# Finding the strain along [0001] under uniaxial stress that gives Zr3CN (R-3) a chosen mean nearest-neighbour distance

This section finds the strain along [0001] under uniaxial stress at which Zr3CN (R-3) has a mean nearest-neighbour distance of 2.271 Å, within 0.001 Å. The runs use PBEsol in the unnamed code. Values can be obtained at -1.6, -0.8, 0, +0.8 and +1.6 %, but not in between.

The search starts at 0 %. This gives 2.267 Å. The result so far is too low. Since stretching a crystal usually moves its atoms apart, the next setting is +0.8 %. It gives 2.272 Å. This meets the target of 2.271 Å within the tolerance. The search is complete.